Searching crystals of 5 elements for a target maximum zone-centre phonon frequency without LO shift

The question here is which of 11 crystals of 5 elements has a maximum zone-centre phonon frequency without LO shift of 627 cm⁻¹, within 20 cm⁻¹, with the maximum zone-centre phonon frequency without LO shift calculated for one candidate at a time at the PET-OMat-S level in UPET 0.3.1. Earlier calculations provide the mean nearest-neighbour distance for every candidate, as summarised below.

<table>
<tr><th>candidate</th><th>mean nearest-neighbour distance (Å)</th></tr>
<tr><td>Cs2YInBrCl5 (I4mm)</td><td>2.93</td></tr>
<tr><td>Cd2Pb2TeSeS2 (Amm2)</td><td>2.72</td></tr>
<tr><td>CdCuAgSnSe4 (I-4)</td><td>2.52</td></tr>
<tr><td>ScIn4SbAs5N (P3m1)</td><td>2.56</td></tr>
<tr><td>Ca2MgZnI2N2 (Cmm2)</td><td>2.31</td></tr>
<tr><td>SrCrFeAsO6 (R3)</td><td>1.94</td></tr>
<tr><td>Ba4Y2ScSbSe10 (Cm)</td><td>2.87</td></tr>
<tr><td>TiNbAl3PtRu4 (Amm2)</td><td>2.58</td></tr>
<tr><td>Ba4Y2ScAlSe10 (Cm)</td><td>2.77</td></tr>
<tr><td>Hf4Ti2SiGeO16 (P-4m2)</td><td>1.82</td></tr>
<tr><td>AlGaIn2AsN3 (Cm)</td><td>2.08</td></tr>
</table>

Since earlier results for crystals of 5 elements show that those with a larger mean nearest-neighbour distance mostly have a lower maximum zone-centre phonon frequency without LO shift, the mean nearest-neighbour distance of each candidate offered a guide to where its maximum zone-centre phonon frequency without LO shift would lie.

Calculated first, ScIn4SbAs5N has a maximum zone-centre phonon frequency without LO shift of 555 cm⁻¹.

As the result falls short of the target, the search turns to a crystal with a smaller mean nearest-neighbour distance, namely CdCuAgSnSe4 (2.52 Å), and obtains 209 cm⁻¹.

The value for CdCuAgSnSe4 departs from the target rather than approaching it, a reminder that the mean nearest-neighbour distance is not the only factor involved. Because the last value is too low, Hf4Ti2SiGeO16 is chosen next for its smaller mean nearest-neighbour distance of 1.82 Å, yielding 962 cm⁻¹.

Joining the last two results by a straight line suggests a mean nearest-neighbour distance near 2.13 Å. The nearest remaining candidate is AlGaIn2AsN3, with 2.08 Å, for which the result is 625 cm⁻¹.

This value matches the target of 627 cm⁻¹ within the tolerance, so this crystal is the one sought.